Our goal is an effective electron mass of 0.41 mₑ, within 0.04 mₑ, among 13 crystals that contain zirconium. We run PBE in VASP on one candidate at a time.

We start from the band gap of each candidate, which earlier calculations provide. The table shows the values.

| candidate | structure | band gap (eV) |
|---|---|---|
| Ba2SrZrTi2O9 | Cmmm | 2.08 |
| ZrSi2GeO8 | R3m | 3.83 |
| ZrO2 | Pbcn | 4.23 |
| Zr2SiGeO8 | Cmmm | 1.25 |
| ZrHfS4 | I4_1/a | 1.07 |
| Zr2HfSiO8 | Cmmm | 2.47 |
| Ba3Zr2HfO9 | P4/mmm | 3.18 |
| BaSrZr2O6 | P4/mmm | 3.21 |
| Lu4ZrSe4O4 | C2/m | 0.67 |
| SrCaZr2O6 | I-42m | 3.78 |
| Zr3HfO8 | P2 | 4.28 |
| ZrHfO4 | R-3m | 3.43 |
| ZrSi3GeSnN8 | Pm | 1.89 |

Within crystals that contain zirconium, earlier results link the two properties. Crystals with a larger band gap mostly have a larger effective electron mass, and we pick the next candidate with this in mind. For SrCaZr2O6, the first crystal we try, the result is 0.90 mₑ. To bring the result down, we choose Ba2SrZrTi2O9, whose band gap of 2.08 eV is smaller. Its result is 0.66 mₑ. That is too high, so we move to a crystal with a smaller band gap: Zr2SiGeO8, at 1.25 eV. It gives 0.43 mₑ. This is the crystal we were looking for, so the search stops here.